Target for this series: a volume per atom of 19.2 Å³ for LaS (rock salt), within 0.3 Å³, by adjusting the share of La replaced by Lu. Calculations are done with PBE in CP2K. It should be recorded that runs were possible at 0, 25, 50, 75 and 100 % and at no other settings.

The first run, at 25 %, gave 24.3 Å³. The value exceeds the target, and one run alone does not indicate the direction. A second run at 0 % gave 25.6 Å³. The direction taken was wrong. The next calculation, at 50 % on the other side, gave 22.8 Å³. The target was approached but not reached. The next run was therefore made further along, at 75 %, and it gave 21.2 Å³. Since the last step did not go far enough, 100 % was tried next. The result was 19.4 Å³. The result agrees with the target of 19.2 Å³ within the tolerance, so no further runs are needed. The search took five runs.